To find the pressure at which the band gap of CdS (wurtzite) is 1.26 eV, within 0.01 eV, I ran a series of calculations with PBE in VASP 6.6.1. Bear in mind that the calculations can be set up at 0, 1, 2, 3 and 4 GPa and at no other settings.

I started at 0 GPa and got 1.11 eV. Since the starting run sat at the extreme end of the range and its result was already too low, the search could only move the other way. I tried 2 GPa next and got 1.19 eV. The last two runs, joined by a straight line, point to about 3.8 GPa. I ran the nearest setting available, 4 GPa, which came out at 1.26 eV. Since this lies within the tolerance, the search was complete after three runs.